At which thickness of a film with (10-10) faces does the band gap of ZnSe (wurtzite) reach 1.813 eV, within 0.030 eV? Calculations with PBE in GPAW answer this. Runs can only be done at 3.5, 7, 10.5 and 14 Å. Nothing in between is available.

We start at 3.5 Å and obtain 2.227 eV. With the first run at an extreme setting giving too high a value, there was only one way to go, and 10.5 Å was run next, giving 1.651 eV.

The target lies between the results at 3.5 Å and 10.5 Å, so the next run is at 7 Å, between them. It gives 1.825 eV. The target of 1.813 eV is met within the tolerance, and the search finishes after three runs.